Among 8 crystals of space group R3 that contain oxygen, we looked for an elastic constant C44 of 59.4 GPa, within 1.0 GPa. The elastic constant C44 was computed with SevenNet-l3i5 in SevenNet for one candidate at a time.

The candidates and their formation energy, taken from earlier calculations, are given below.

```
candidate  formation energy (eV/atom)
Na2TaNbO6                       -2.53
ScGa3O6                         -2.22
Lu2GaInO6                       -2.63
SnSb2O6                         -1.23
YAlIn2O6                        -2.35
PbSb2O6                         -1.18
GdGa3O6                         -2.18
GeSb2O6                         -1.20
```

Earlier results for crystals of space group R3 that contain oxygen show that those with a higher formation energy mostly have a lower elastic constant C44. We used this to guide the choice. We began with YAlIn2O6, which gives 65.6 GPa. The result exceeds the target. GdGa3O6, with its higher formation energy of -2.18 eV/atom, gives 53.5 GPa. A linear estimate places the target near a formation energy of -2.26 eV/atom. The closest remaining candidate is ScGa3O6, with -2.22 eV/atom, which gives 64.8 GPa. The search ended without a match. From the results so far and the search rule, the wanted crystal should have a formation energy between -2.22 eV/atom and -2.18 eV/atom. None of the untried candidates lies in this range. The closest result was that of ScGa3O6, with 64.8 GPa.